The question here is at which biaxial strain in the (001) plane the density of RbCeSeO (Pmm2) reaches 4.285 g/cm³, within 0.004 g/cm³. Calculations with PBEsol in the unnamed code are used to answer it. Calculations are available only at the following settings: 0, +1.2, +2.4 and +3.6 %.

The first run, at 0 %, gives 4.366 g/cm³. The value so far is too high. Since stretching a crystal usually lowers its density, the next setting to try is +2.4 %, which gives 4.315 g/cm³. Following a straight line through the previous two results leads to about +3.8 %, so the next run is at +3.6 %. It gives 4.283 g/cm³. That is close enough to the target of 4.285 g/cm³, and the search stops.